Screening films with (010) faces by electron affinity

We search 10 films with (010) faces for an electron affinity of 1.2 eV. The tolerance is 0.1 eV. Candidates are calculated one at a time with PBEsol in GPAW with local orbitals. The geometries come from an earlier relaxation with r2SCAN. The band gap of every candidate is known from earlier calculations. Here they are.

| candidate | crystal structure | film | band gap (eV) |
|---|---|---|---|
| Ge2BiSbTe5(010) | Cm | 12.1 Å | 0.65 |
| In4AsP3(010) | Cm | 6.3 Å | 1.24 |
| Ge6TeSe5(010) | Cm | 17.8 Å | 0.63 |
| HfTiS4(010) | Cmmm | 8.4 Å | 0.27 |
| ZnCd2Te2Se(010) | Imm2 | 6.6 Å | 1.17 |
| CaH2(010) | Pnma | 5.4 Å | 3.28 |
| ScOF(010) | P2_1/c | 7.7 Å | 2.83 |
| Zn5Te4Se(010) | Cm | 6.4 Å | 1.71 |
| PbTe(010) | NiAs type | 11.6 Å | 0.38 |
| Cd3SeS2(010) | Imm2 | 12.6 Å | 1.23 |

Earlier results for films with (010) faces show a trend. Those with a larger band gap mostly have a smaller electron affinity. We use this to guide the choice.

The search begins with HfTiS4(010), which gives 5.9 eV. We are above the target. We pick a crystal with a larger band gap. That is CaH2(010), with 3.28 eV, and it gives 1.2 eV. This is the crystal we were looking for. Its result matches the target, 1.2 eV.